# Tuning the strain normal to the plane of ZnCdHgTe3 (Imm2) by biaxial strain in the (001) plane

This entry seeks the biaxial strain in the (001) plane at which ZnCdHgTe3 (Imm2) has a strain normal to the plane of -4.03 %. A deviation of 0.40 % is accepted. The runs use r2SCAN in VASP 6.6.1. Each run must use one of the settings -3, -1.5, +1.5 and +3 %.

At -3 % the result is 3.70 %.

It is known that a crystal that is stretched in a plane usually gets thinner across it. The value reached so far is too high. The next run therefore uses +1.5 %. Its result is -1.93 %.

Drawing a straight line through the last two results gives about +3.2 %. The closest setting available is +3 %. It yields -3.92 %.

This is close enough to the target. No further runs are needed.